Searching crystals of space group Pm for a chosen formation energy

Among 11 crystals of space group Pm, we looked for one with a formation energy of -0.44 eV/atom, allowing 0.08 eV/atom, and evaluated the candidates one by one with PBEsol in Quantum ESPRESSO.

We already had the mean atomic mass of each candidate, listed here.

| candidate | mean atomic mass (u) |
|---|---|
| Al2In4SbP5 | 65.82 |
| Ni6Pd2Si7Ge | 52.14 |
| Ni3PdSi4 | 49.35 |
| Ti7CoSi8 | 38.67 |
| Pd2Pt2Si3Ge | 94.99 |
| NiRuSiGe | 65.12 |
| NbVO5 | 31.98 |
| Ba2Sc4ZrNbO12 | 41.53 |
| ScAlGa2N4 | 33.43 |
| ZrTiNb2Si4 | 54.66 |
| Zr2TiPdSi4 | 56.13 |

For crystals of space group Pm, earlier results show a higher formation energy mostly where the mean atomic mass is higher, so this trend guides the search. Starting with Ti7CoSi8, we obtain -0.74 eV/atom. As this falls short of the target, we moved to Ni3PdSi4, a crystal with a higher mean atomic mass (49.35 u), which gives -0.57 eV/atom. The last two results, taken on a straight line, call for a mean atomic mass near 57.52 u, and the best match remaining, Zr2TiPdSi4 with 56.13 u, gives -0.73 eV/atom. The outcome for Zr2TiPdSi4 runs against the rule of thumb, showing that the mean atomic mass does not account for everything. The search continued. Since the result is too low, we chose NiRuSiGe, whose mean atomic mass is higher at 65.12 u, and obtained -0.48 eV/atom. This lies within the tolerance around the target of -0.44 eV/atom, so this crystal is the one sought, found after four runs.